### Determination of the biaxial strain in the (0001) plane yielding a specified minimum direct gap for AlGaCu2O4 (P-3m1)

For AlGaCu2O4 (P-3m1), the biaxial strain in the (0001) plane that brings the minimum direct gap to 2.160 eV within 0.005 eV was sought through calculations with WC in GPAW 26.7.0. Relaxation of the crystal structures had been carried out with PBEsol before these calculations. Results can be obtained at -3, -2, -1 and 0 %, and at no other settings.

The calculation at 0 %, the first of the series, gave 2.122 eV. Since the first run, at the outermost setting, gave too low a value, only one direction was left open. Accordingly, -2 % was examined next, and 2.192 eV was obtained. A straight line through the last two runs reaches the target at about -1.1 %. The nearest available setting, -1 %, gave 2.161 eV. As this falls within the tolerance, no further settings were examined.

The table below gives every run in the sequence in which it was carried out.

| strain (%) | minimum direct gap (eV) |
|---|---|
| 0 | 2.122 |
| -2 | 2.192 |
| -1 | 2.161 |